**Using the biaxial strain in the (0001) plane to bring the volume per atom of Sc2GaIn2N5 (R3m) to a chosen value**

We used Quantum ESPRESSO with PBEsol to work out which biaxial strain in the (0001) plane gave Sc2GaIn2N5 (R3m) a volume per atom of 11.40 Å³, allowing 0.02 Å³ either way. Only the settings -1, -0.5, 0, +0.5 and +1 % are admissible for the calculations.

To begin with we ran at 0 %, and the result was 11.37 Å³. Since stretching a crystal usually gives it more volume, and our value was too low, we went to +1 % next. It came out at 11.54 Å³.

Since 0 % and +1 % bracketed the target, we ran at +0.5 %, in between, and got 11.45 Å³. The target, 11.40 Å³, fell between the results for 0 % and +0.5 %, two settings right next to each other. Neither result was close enough, so the search stopped there. The best we had was 0 %, at 11.37 Å³. Interpolating linearly, we estimated that the target lay at about +0.19 %.